Target volume per atom for Si2GeSn (P-4m2): search over biaxial strain in the (001) plane

Calculations with MS2 in GPAW are used to determine the biaxial strain in the (001) plane at which the volume per atom of Si2GeSn (P-4m2) equals 24.73 Å³, within 0.06 Å³. Runs can be performed at -2, -1, 0, +1 and +2 %, and at no other setting.

A first calculation at 0 % gives 24.13 Å³. It is known that stretching a crystal usually gives it more volume. As the value was too low, the search moved to +2 %, and the result was 24.70 Å³. The result agrees with the target of 24.73 Å³ within the tolerance, so no further runs were made.